# The effective electron mass of crystals that contain nitrogen and the search for a target value

Which of 10 crystals that contain nitrogen has an effective electron mass of 0.187 mₑ, within 0.010 mₑ? The effective electron mass is calculated with PBE in VASP 6.6.1, one candidate at a time.

The table lists the minimum direct gap for each candidate, taken from earlier calculations.

```
candidate     structure  minimum direct gap (eV)
YAlInN3            P2_1                    2.144
In2BN3           P6_3mc                    0.304
B6PN5                Cm                    2.083
LaBe2N2Cl         P-6m2                    1.499
Sc2Ga3InN6         Amm2                    0.806
ScInN2           P4/nmm                    0.629
MgZnSi2N4          P2_1                    3.879
Lu2AlGaIn2N6         Pm                    1.510
Hf5SiN8            R-3m                    1.283
ZnGeN2             R-3m                    0.947
```

Earlier results for crystals that contain nitrogen link minimum direct gap and effective electron mass: where the minimum direct gap is larger, the effective electron mass is mostly larger. This rule guides the search.

First up is B6PN5, with a result of 0.453 mₑ.

Too high, so the search moves to a smaller minimum direct gap. ScInN2, at 0.629 eV, gives 0.322 mₑ.

Since the value is too high, In2BN3 follows, with its smaller minimum direct gap of 0.304 eV. The result is 0.063 mₑ.

After three runs, the search ends without a match. The results and the search rule point to a minimum direct gap between 0.304 eV and 0.629 eV, and none of the remaining untried candidates lies in that range. The closest was In2BN3, with 0.063 mₑ.